**Target band gap of CsBrF (I4/mmm) and the biaxial strain in the (001) plane that yields it**

Calculations with PBE in SIESTA 5.4.2 determine at which biaxial strain in the (001) plane the band gap of CsBrF (I4/mmm) comes to 2.373 eV within 0.007 eV. The available settings are limited to -1.5, -0.75, 0, +0.75 and +1.5 %.

Our starting point is 0 %, with a result of 2.404 eV. Since one run alone does not reveal the direction and the value is too high, we try +0.75 % next and obtain 2.437 eV. A linear estimate from the last two runs places the target near -0.70 %. We run the closest available setting, -0.75 %, and obtain 2.369 eV. The result meets the target of 2.373 eV within the tolerance, so the search stops after three runs.